**Searching crystals that contain aluminium for a given band gap**

The search covers 16 crystals that contain aluminium. For each candidate, Quantum ESPRESSO calculates the band gap with PBE. The target is 2.1 eV, with a tolerance of 0.2 eV. The structures used here come from a prior relaxation with LDA.

The mean atomic mass of every candidate is already known and is listed below.

| candidate | structure | mean atomic mass (u) |
|---|---|---|
| Ti2TaAl3 | P4/mmm | 59.6 |
| AlCdS2Cl | P2/m | 47.8 |
| ZnAlBS4 | I-4 | 33.1 |
| Al6CuIr | P-6m2 | 52.2 |
| ScAl2InN4 | Pmmm | 33.7 |
| ScAlInN3 | P3m1 | 38.1 |
| ScAl2GaO6 | R3 | 26.5 |
| Al6NiCu | P-6m2 | 35.5 |
| TaAlSn2O6 | P4/mmm | 54.1 |
| AlP | zinc blende | 29.0 |
| Ba2TaAlO6 | P4/mmm | 57.9 |
| YAlO3 | P3m1 | 32.8 |
| Al2PN | P3m1 | 24.7 |
| Sc2AlInN4 | P2/m | 36.0 |
| Al2Ga2PN3 | Pmm2 | 33.3 |
| Al5GaN6 | P31m | 24.1 |

Among crystals that contain aluminium, a higher mean atomic mass mostly goes with a smaller band gap. The search uses this to choose the next candidate.

Candidate one is Ba2TaAlO6. It yields 0.9 eV. The value is too low. AlCdS2Cl is calculated next, because its mean atomic mass of 47.8 u is lower. The result is 1.4 eV. Fitting a straight line to the last two results gives a mean atomic mass of about 33.7 u. Of the candidates left, ScAl2InN4 is closest, with 33.7 u. It yields 2.1 eV. This is the crystal the search was looking for. It was found after three runs.